For Al2FeB6 (R-3m), the share of Al replaced by Ge was sought at which the lattice parameter a equalled 5.1684 Å to within 0.0020 Å. All runs used PBE in the unnamed code. Runs were possible only at 0, 6.25, 12.5 and 25 %.

Run one was done at 12.5 % and gave 5.1790 Å.

This was too high. With only one run, the direction was not yet known, so a second run was made at 0 %. It gave 5.1591 Å.

By linear estimate from the two latest runs, the target lay near 5.8 %. The next run used 6.25 % and gave 5.1686 Å.

That value lay within the tolerance, and the search was closed.